Task: find the biaxial strain in the (0001) plane at which the volume per atom of Sn2Sb2Te5 (R3m) reaches 32.810 Å³, within 0.040 Å³. Each trial is an r2SCAN+rVV10 calculation in VASP. The settings that can be run are -1, 0, +1 and +2 %, and nothing in between.

We start at 0 % and obtain 33.117 Å³.

So far the result is too high, and it is known that stretching a crystal usually gives it more volume. The search therefore continues with -1 % and obtains 32.832 Å³.

Since this is within the tolerance, no further runs are needed. In total the search took two runs.